Looking for a target band gap among crystals that contain indium

Out of 13 crystals that contain indium, we want the one with a band gap of 2.890 eV, give or take 0.100 eV. Each candidate gets its own GAM run in VASP.

Each candidate has a known mean nearest-neighbour distance from earlier calculations. They are listed below.

| candidate | structure | mean nearest-neighbour distance (Å) |
|---|---|---|
| InGaZnO4 | R3m | 2.026 |
| GaIn6P7 | R3 | 2.509 |
| Co3InN | Pm-3m | 2.097 |
| Na2InH4O4F | P4/nmm | 1.365 |
| Na2InH4IO4 | P4/nmm | 1.460 |
| In2Co6CN | Fm-3m | 2.085 |
| Sc2Al3InN6 | P-3m1 | 2.140 |
| AlIn4P5 | I-4m2 | 2.517 |
| Zr6In2Ni | P-62m | 2.882 |
| Na2InH4BrO4 | P4/nmm | 1.436 |
| In2CuAgS4 | I-4 | 2.467 |
| In2Ru | P4/mmm | 2.795 |
| InCo4Sn2Sb | I4/mmm | 2.541 |

Earlier results for crystals that contain indium show a pattern. Those with a larger mean nearest-neighbour distance mostly have a smaller band gap. We use that to pick the next candidate.

Let's begin with In2CuAgS4. We get 0.477 eV. Below target. Next is Na2InH4IO4, whose mean nearest-neighbour distance is smaller, at 1.460 Å. We get 2.868 eV. That matches 2.890 eV. This is the one. It took two runs.